At which share of Sc replaced by Al does the transverse speed of sound of ScN (rock salt) come to 6.33 km/s, within 0.05 km/s? Calculations with PBEsol in Quantum ESPRESSO are used to answer this. Only the following settings can be computed: 0, 25, 50, 75 and 100 %.

The search begins at 100 %, which gives 7.44 km/s. The first run used the setting at one end of the range. Its value was too high. Only settings on one side are left, so 50 % is next. It gives 6.52 km/s. Moving further in the same direction to 25 % gives 6.30 km/s. With this result the target of 6.33 km/s is met within the tolerance, after three runs in total. Interpolated between the runs, the setting for exactly 6.33 km/s is about 28.4 %.